## Which isotropic strain brings the energy above the undeformed crystal of ZnSiP2 (chalcopyrite) to a set value

The task is to find the isotropic strain at which the energy above the undeformed crystal of ZnSiP2 (chalcopyrite) reaches 12 meV/atom, within 2 meV/atom. We answer it with PBE calculations in the unnamed plane-wave code. Here the available settings are -3, -2.25, -1.5 and -0.75 %, and results exist for no others.

A first calculation at -3 % yields 46 meV/atom.
We know that the energy rises as the crystal is deformed further. With the value so far too high, this tells us to continue with -1.5 %, and that run yields 11 meV/atom.
With this result inside the tolerance, the search is finished.